## Screening crystals that contain aluminium for a given minimum direct gap

Which of 8 crystals that contain aluminium has a minimum direct gap of 1.14 eV, within 0.09 eV? The minimum direct gap is calculated with LAK in VASP, one candidate at a time. Structural relaxation was done in advance, with PBE. The candidates and their known mean atomic masses:

| candidate | mean atomic mass (u) |
|---|---|
| AlGaCu2Se4 (I-4) | 67.46 |
| YAlN2 (I4_1/amd) | 35.98 |
| LiHf2AlO6 (Pmm2) | 48.69 |
| Al3B5N8 (C2) | 15.44 |
| Al3GaSb2As2 (Fmm2) | 68.00 |
| AlGa2InO6 (Cm) | 37.72 |
| LiAlSn2O6 (Pmm2) | 36.73 |
| Y2AlN3 (P-3m1) | 41.14 |

Previous results on crystals that contain aluminium indicate that the minimum direct gap is mostly smaller when the mean atomic mass is higher. This trend directs the search.

The search starts with Y2AlN3, which gives 2.15 eV. This is too high, so the next candidate has a higher mean atomic mass: AlGaCu2Se4, with 67.46 u. It gives 1.14 eV. This matches 1.14 eV within the tolerance. The search ends here.